To answer at which share of Ge replaced by Si the entropy at 298 K of BaAlGeH (P3m1) reaches 23.9 J/(K·mol of atoms) within 0.2 J/(K·mol of atoms), runs with PBEsol in VASP are carried out. Only the settings 0, 33.3, 66.7 and 100 % were available for the runs.

With 0 % as the first setting, the result is 27.1 J/(K·mol of atoms).

A value that is too high at an end of the range leaves just one direction to go. So the search moves to 66.7 %. This run gives 25.0 J/(K·mol of atoms).

Although the last step moved toward the target, it fell short, and 100 % is tried next, giving 23.9 J/(K·mol of atoms).

The tolerance is satisfied at this point, which concludes the search.